**Adjusting biaxial strain in the (11-20) plane to reach a set maximum zone-centre phonon frequency without LO shift in Al2AsP (R3m)**

This search looked for the biaxial strain in the (11-20) plane that brought the maximum zone-centre phonon frequency without LO shift of Al2AsP (R3m) to 426 cm⁻¹, with a tolerance of 1 cm⁻¹, using PBEsol in VASP 6.6.1. Runs were possible only at the following settings: 0, +0.5, +1 and +1.5 %.

At 0 %, the first run gave 439 cm⁻¹. A value that was too high came from the first run, which had used the setting at the end of the range. The search therefore continued with +1 % on the only side left, and this run gave 431 cm⁻¹. A straight line through the last two runs reached the target at about +1.62 %. The nearest setting available was +1.5 %, which gave 427 cm⁻¹. The result lay close enough to the target of 426 cm⁻¹, so the search stopped here.